**The volume per atom of B6PN5 (P-6m2) as a function of the pressure**

The task is to find the pressure that brings the volume per atom of B6PN5 (P-6m2) to 10.05 Å³, within 0.10 Å³. Each run is a calculation with rev-vdW-DF2 in VASP 6.6.1. The choice of setting is limited. A run can be made at 0, 2, 4 and 8 GPa only.

The search starts at 0 GPa, which gives 10.24 Å³. So far the result is too high. It is known that pressure lowers the volume per atom. The search therefore moves to 2 GPa. The value there is 9.73 Å³. No available setting meets the target. The results for 0 GPa and 2 GPa enclose 10.05 Å³, yet both fall outside the tolerance. Of these, 0 GPa comes nearest, with 10.24 Å³. Linear interpolation places the target at about 0.7 GPa.